Finding the biaxial strain in the (0001) plane at which Y2GeSb2Te7 (P3m1) reaches a wanted mean nearest-neighbour distance

For Y2GeSb2Te7 (P3m1), we ask which biaxial strain in the (0001) plane gives a mean nearest-neighbour distance of 2.993 Å, with a tolerance of 0.003 Å, and answer it with LDA runs in CP2K. Runs can be performed at -3, -1.5, 0, +1.5 and +3 %, but not at any intermediate setting.

At 0 %, the first result is 2.964 Å.
The value we have is too low, and stretching a crystal usually moves its atoms apart. This places the next run at +1.5 %, which returns 2.979 Å.
Fitting a straight line to the last two runs gives about +2.9 %. Running at +3 %, the nearest setting, yields 2.994 Å.
This lies within the tolerance, which completes the search.

The runs are gathered in the table that follows, in the order they were performed.

| strain (%) | mean nearest-neighbour distance (Å) |
|---|---|
| 0 | 2.964 |
| 1.5 | 2.979 |
| 3 | 2.994 |